A value of the share of Eu replaced by Lu is sought for which Eu2CdHg (Heusler) has a lattice parameter a of 5.4430 Å, within 0.0200 Å. The lattice parameter a is calculated with PBE using VASP 6.6.1. Runs are limited to the following settings: 0, 25, 50, 75 and 100 %.

The initial run is carried out at 50 % and gives 5.3640 Å. As the result is too low and a single run does not indicate the direction, a second calculation is performed at 75 %, yielding 5.2405 Å. On a straight line through the last two results the target lies near 34 %. This is approximated by 25 %, which gives 5.4334 Å. Agreement with the target within the tolerance is reached, and the search is closed, three runs having been made.